For Be4Se3S (P-43m), the biaxial strain in the (111) plane is varied until the band gap comes to 3.788 eV, within 0.020 eV. The calculations use GLLB-SC in GPAW. All calculations start from structures previously relaxed with PBE. Only the settings -3, -2, -1 and 0 % are available for runs.

Starting at 0 % gives 4.208 eV. Because the first run sat at the edge of the range and its value was too high, the search can only move in one direction. -1 % is next and yields 4.087 eV. From the last two runs, a linear estimate gives roughly -3.5 %. The closest setting that can be used is -3 %. It yields 3.790 eV. That meets the target of 3.788 eV. Search complete.